This section asks which biaxial strain in the (001) plane gives TaVO4 (I4_1md) an in-plane stress of 3.898 GPa, within 0.700 GPa, and answers it with PET-OMat-S calculations in UPET. Calculations can be done at -2, -1, +1 and +2 % and at no other setting.

The first run, at +2 %, gives 6.907 GPa. It is known that more stretching needs more tensile stress. With the current value too high, the search continues at +1 %, which yields 3.535 GPa. This agrees with 3.898 GPa to within the tolerance, and the search is complete. By interpolation between the runs, exactly 3.898 GPa corresponds to about +1.11 %.